**A target band gap among films that contain bismuth**

Using r2SCAN in VASP 6.6.1, we go through 13 films that contain bismuth one at a time, looking for a band gap of 0.87 eV within 0.10 eV. The table lists the mean nearest-neighbour distance of each candidate, as known from earlier calculations.

| candidate | crystal structure | film | mean nearest-neighbour distance (Å) |
|---|---|---|---|
| Ba2TaBiO6(010) | C2/m | 9.1 Å | 2.143 |
| BiSeI(010) | Pnma | 4.2 Å | 2.737 |
| GaNiIrBi(100) | Pmn2_1 | 7.8 Å | 2.485 |
| AgPtBi2(10-10) | P-3m1 | 7.7 Å | 2.791 |
| CdBiS2Br(010) | C2/m | 4.0 Å | 2.580 |
| HoBi(001) | rock salt | 6.3 Å | 3.188 |
| NaBi(110) | P4/mmm | 14.4 Å | 3.271 |
| LaBi(001) | rock salt | 9.8 Å | 3.277 |
| Ca4Bi2O(100) | I4/mmm | 4.7 Å | 2.664 |
| Bi2TeO2(101) | I4/mmm | 11.4 Å | 2.395 |
| YPtBi(110) | half-Heusler | 9.5 Å | 2.803 |
| NaBiF6(001) | Fm-3m | 8.6 Å | 2.036 |
| Na3Bi(0001) | P6_3/mmc | 4.8 Å | 3.087 |

The choice is guided by earlier results for films that contain bismuth, in which those with a larger mean nearest-neighbour distance mostly have a smaller band gap.

The first candidate is HoBi(001), and its band gap comes out as 0.00 eV. Too low, so we move to a smaller mean nearest-neighbour distance and try AgPtBi2(10-10) (2.791 Å), which gives 0.00 eV. Below the target, so we choose GaNiIrBi(100), whose mean nearest-neighbour distance of 2.485 Å is smaller, and obtain 0.00 eV. That is too low, so next we take a crystal with a smaller mean nearest-neighbour distance: Ba2TaBiO6(010), whose mean nearest-neighbour distance is 2.143 Å. It gives 1.11 eV. Too high, so we move to a larger mean nearest-neighbour distance and try Bi2TeO2(101) (2.395 Å), which gives 0.86 eV. Close enough to 0.87 eV. This crystal is the one we were after.